Search among 9 crystals that contain yttrium for a shear modulus of 40.72 GPa, tolerance 5.00 GPa. Method: PET-OMAD-S+D3(BJ) in UPET, one candidate per run.

Volume per atom for each candidate, known from earlier calculations:

| candidate | volume per atom (Å³) |
|---|---|
| YSc6N7 (R-3m) | 11.287 |
| YAl4GaN6 (Cm) | 11.488 |
| YBi2SbS6 (Cm) | 23.587 |
| YScCl6 (R3) | 26.007 |
| YAgSe2 (P3m1) | 24.309 |
| YSc2AlN4 (Cmmm) | 10.951 |
| Y2GaInN4 (P-42m) | 15.195 |
| YInN2 (I4_1/amd) | 13.187 |
| Y2ScGaN4 (R-3m) | 11.949 |

Guide for the choice: among crystals that contain yttrium, a larger volume per atom has mostly come with a lower shear modulus in earlier results. Y2ScGaN4 is calculated first and gives 85.78 GPa. Too high, so we look for a larger volume per atom. Y2GaInN4 has 15.195 Å³. It gives 39.05 GPa. The target was 40.72 GPa. This crystal meets it, so the search stops.